# Searching among crystals that contain tantalum for a given density

Among 8 crystals that contain tantalum, we seek one whose density is 7.235 g/cm³, to within 0.100 g/cm³. Each candidate is calculated in turn with PW91, using SIESTA 5.4.2. We have at our disposal the mean atomic mass of each candidate, listed in the table below.

| candidate | mean atomic mass (u) |
|---|---|
| LiTaO3 (R3c) | 47 |
| TaNbO5 (I4mm) | 51 |
| TiTaN (Cmmm) | 81 |
| TaRu (R-3m) | 141 |
| Ba2ScTaO6 (Fm-3m) | 60 |
| ZrTaAlC3 (C2/c) | 56 |
| TiTaNb5N7 (I4mm) | 57 |
| Ba2TiTaO6 (P4/mmm) | 60 |

Since earlier results for crystals that contain tantalum show that a higher mean atomic mass mostly accompanies a higher density, we let the mean atomic mass guide the choice.

Starting with ZrTaAlC3, we obtain 8.067 g/cm³. The value lies above the target, which points to a crystal with a lower mean atomic mass. For LiTaO3, with 47 u, the result is 7.211 g/cm³. This crystal is therefore the one sought, and the search ends here.